Among 13 films that contain oxygen, the task is to identify a crystal whose electron affinity equals 3.9 eV within 0.1 eV. Each candidate in turn is calculated with PBE in GPAW. Structural relaxation had been carried out with LDA before the properties were calculated. For each candidate, the band gap is already known from earlier calculations. These values are listed below.

```
candidate         crystal structure                   film  band gap (eV)
HfSnO4(100)                    Cmmm                 10.1 Å            1.2
KLiNb2O6(0001)                    –  9 Å, K at the surface            2.8
TiO2(001)                  P4_2/mnm                  7.3 Å            1.6
ZnSnO3(001)                    C2/m                 17.4 Å            1.4
CO2(100)                   P4_12_12                  6.0 Å            4.7
Ga2O3(100)                     C2/m                 17.7 Å            2.5
ZrTiO4(100)                   I-4m2                  5.8 Å            2.7
HfSiO4(010)                    Cmmm                 12.9 Å            1.7
GaPO4(110)                   C222_1                 14.5 Å            4.3
CdO(110)                zinc blende                  7.1 Å            0.6
TiSnO4(100)                   I-4m2                  7.6 Å            2.8
GaInO3(10-10)              P6_3/mmc                 11.4 Å            1.2
Li2NbBiO6(11-20)                R-3                 10.3 Å            1.2
```

For films that contain oxygen, it is known from earlier results that the band gap and the electron affinity mostly move in opposite directions: those with a larger band gap tend to have a smaller electron affinity. This served as a guide in choosing. As a starting point, KLiNb2O6(0001) is calculated, giving an electron affinity of 0.5 eV. This is too low, so a crystal with a smaller band gap is tried next: CdO(110), whose band gap is 0.6 eV. It gives 5.1 eV. This is too high, so a crystal with a larger band gap is tried next: TiO2(001), whose band gap is 1.6 eV. It gives 4.1 eV. By a linear estimate from the last two runs, the target lies at a band gap of about 1.8 eV. The calculation for the nearest remaining candidate, HfSiO4(010) with 1.7 eV, gives 5.5 eV. Against the rule of thumb, HfSiO4(010) lies further from the target than the previous candidate. Evidently the band gap is not all that counts, and further candidates are considered. With the result too high, ZrTiO4(100) is chosen next for its larger band gap of 2.7 eV. It gives 3.9 eV. This value meets the target within the tolerance, so this crystal is the one being looked for.